We sought the biaxial strain in the (0001) plane at which the minimum optical phonon frequency of GeTe (R3m) reaches 69 cm⁻¹, within 2 cm⁻¹. The minimum optical phonon frequency was calculated with PBEsol in VASP. Only -1.6, -0.8, 0, +0.8 and +1.6 % are available as settings for the runs.

We started at -0.8 %. This gives 87 cm⁻¹.

The value is too high, and one run does not show which way to go. A run at +0.8 % gives 68 cm⁻¹. This meets the target within the tolerance. The search required two runs.